We look for a crystal with an effective hole mass of 0.21 mₑ, within 0.02 mₑ, among 10 crystals that contain boron, calculating one candidate after another with LDA in VASP.

For each candidate, the minimum direct gap has already been calculated. Those values are as follows.

```
candidate         minimum direct gap (eV)
Al2InBAs4 (Pm)                      0.515
AlBAs2 (P-4m2)                      0.546
AlBN2 (R-3m)                        3.640
B3SbAsP (Imm2)                      0.498
KLi2BN2 (I4/mmm)                    3.885
B6P (R-3m)                          2.469
Al3BP4 (R3m)                        1.191
ScGaBN3 (P3m1)                      2.608
Al3BAs4 (R3m)                       0.431
AlB2PN2 (I-4m2)                     1.118
```

The choice is guided by what earlier results show for crystals that contain boron: those with a larger minimum direct gap mostly also have a larger effective hole mass. For KLi2BN2, the first crystal calculated, the effective hole mass is 1.21 mₑ. Since the value is above the target, a crystal with a smaller minimum direct gap comes next. Al3BAs4, whose minimum direct gap is 0.431 eV, yields 0.19 mₑ. This is the crystal being sought, so the search ends here.